Goal: find the biaxial strain in its plane at which the work function of TaWTe4 (single layer) reaches 4.807 eV, within 0.006 eV. Calculated with PBE in GPAW. We can compute at -1.5, -0.75, 0, +0.75 and +1.5 % and at no other settings.

First calculation at 0 % gives 4.776 eV.
Too low. One run does not show which way to go. Second run at -1.5 %: 4.699 eV.
A line through the last two points hits the target near +0.60 %. Closest option is +0.75 %. Got 4.804 eV.
The result is within the tolerance. The search is finished after three runs.

Full list of runs, in sequence:

```json
[
  {"strain (%)": 0, "work function (eV)": 4.776},
  {"strain (%)": -1.5, "work function (eV)": 4.699},
  {"strain (%)": 0.75, "work function (eV)": 4.804}
]
```